Finding the biaxial strain in the (001) plane that gives Si3Sn (P-4m2) the wanted density

At which biaxial strain in the (001) plane does the density of Si3Sn (P-4m2) reach 3.640 g/cm³, within 0.010 g/cm³? To answer this, we ran r2SCAN calculations in VASP. Keep in mind that results exist only at -3, -1.5, 0, +1.5 and +3 %.

The search begins at 0 %, with a result of 3.604 g/cm³. The value so far is too low. Since stretching a crystal usually lowers its density, the next setting to try is -3 %, which gives 3.744 g/cm³. Somewhere between -3 % and 0 % the target is reached. A run at -1.5 %, in that range, gives 3.672 g/cm³. Neither -1.5 % nor 0 % gives a result within the tolerance, although the target of 3.640 g/cm³ lies between them and no setting sits in between. The best available is -1.5 %, which gives 3.672 g/cm³. Drawing a straight line between the two results, the target would be reached at roughly -0.8 %.